This search covers 11 crystals of space group Amm2 that contain nitrogen. The target density is 5.89 g/cm³, with a tolerance of 0.10 g/cm³. One candidate at a time is calculated with LDA, using CP2K. For every candidate, the mean atomic mass is known beforehand. The following table gives it.

\begin{tabular}{lr}
\hline
candidate & mean atomic mass (u) \\
\hline
AlB5P3N3 & 18.00 \\
GaB2SbN4 & 33.64 \\
InB5P3N3 & 25.32 \\
Al4P3N & 26.86 \\
Al2In2As3N & 65.30 \\
AlB5N6 & 13.76 \\
Zr3TiN4O2 & 40.96 \\
AlB3N4 & 14.43 \\
InB7N8 & 18.91 \\
Al3B3SbN5 & 25.43 \\
AlGaIn2AsN3 & 55.41 \\
\hline
\end{tabular}

We use a rule from earlier results for crystals of space group Amm2 that contain nitrogen. In these crystals, the density mostly rises with the mean atomic mass. So a higher mean atomic mass points to a higher density.

We start with Al3B3SbN5. The calculation gives 3.48 g/cm³.

The result is too low. The search moves to a higher mean atomic mass. The next candidate is AlGaIn2AsN3, at 55.41 u. It yields 5.93 g/cm³.

The result lies within the tolerance. So this is the crystal sought.